We looked for the biaxial strain in the (001) plane at which the mean nearest-neighbour distance of VCrH (Cm) comes to 1.7757 Å, give or take 0.0005 Å. All runs were done with PBE in VASP 6.6.1. Runs exist for 0, +1.5, +3 and +4.5 % and for no other settings.

At 0 %, the first result is 1.7827 Å. An extreme setting was tried first. The value there is too high. Only one direction is left open. Setting +1.5 % is run next. It yields 1.7754 Å. This lands within the tolerance around the target of 1.7757 Å, so no further runs are needed. By interpolation between runs, the setting for exactly 1.7757 Å is about +1.44 %.